Using MACE-MPA-0+D3(BJ) in MACE, I searched for the biaxial strain in the (0001) plane at which the calculated density of GaAlN2 (P3m1) equals 4.569 g/cm³ to within 0.010 g/cm³. Calculations can be carried out only at the following settings: 0, +1.2, +2.4 and +3.6 %.

I began at 0 % and obtained 4.743 g/cm³. It is known that stretching a crystal usually lowers its density. As my value so far was too high, I moved to +2.4 %, where the calculation gave 4.563 g/cm³. This is close enough to 4.569 g/cm³ to fall within the tolerance, so no further runs were needed. Interpolating between the runs, exactly 4.569 g/cm³ would be reached at about +2.32 %.